Calculations with PET-OMAD-S in UPET 0.3.1 are used to find the pressure that brings the lattice parameter a of TaInAg2O5 (P4mm) to 3.913 Å within 0.002 Å. Only the following settings can be evaluated: 0, 5, 10 and 15 GPa.

The search begins at 5 GPa, which gives 3.929 Å. The value so far is too high. Since pressure usually shortens the lattice parameters, the next run uses 15 GPa, which gives 3.907 Å. Drawing a straight line through the two most recent results gives an estimate of about 12.3 GPa. At 10 GPa, the nearest setting available, the value is 3.913 Å. The result is close enough to the target, and the search stops after three runs.